We search 14 crystals of space group P2_1/m for a mean nearest-neighbour distance of 2.04 Å, allowing 0.04 Å. The mean nearest-neighbour distance of each candidate is computed separately with PBEsol in VASP 6.6.1.

The known mean atomic mass of all candidates is listed in the following table.

| candidate | mean atomic mass (u) |
|---|---|
| TiSnO3 | 42.9 |
| Si2GeSb4 | 88.0 |
| NbMo3 | 95.2 |
| Pt2SiGe | 122.7 |
| Hf3CN2 | 95.9 |
| La2Si2O7 | 40.5 |
| PdIrSi2 | 88.7 |
| Na2SnAsCO7 | 30.3 |
| ZrHfTiN3 | 59.9 |
| Si2GeN4 | 26.4 |
| SbSI | 93.6 |
| In2BiSb | 140.1 |
| Zr2NiPtSi2 | 82.1 |
| SiSn2N4 | 45.9 |

Among crystals of space group P2_1/m, a higher mean atomic mass has mostly gone with a larger mean nearest-neighbour distance in earlier results, and the search uses this as a guide.

We begin with Si2GeN4, which gives 1.75 Å.

The result falls short of the target. We move to a higher mean atomic mass and take SiSn2N4 (45.9 u), which yields 1.86 Å.

Linear estimate from the last two results: a mean atomic mass of about 77.8 u. The nearest remaining candidate, Zr2NiPtSi2 at 82.1 u, gives 2.50 Å.

From the last two results, a linear estimate points to a mean atomic mass of roughly 56.1 u. Among those left, ZrHfTiN3 is closest with 59.9 u. It returns 2.19 Å.

Status: no match found. The rule guiding the search, together with the results so far, puts the required mean atomic mass between 45.9 u and 59.9 u. None of the candidates not yet computed lies there. Closest result: ZrHfTiN3, with 2.19 Å.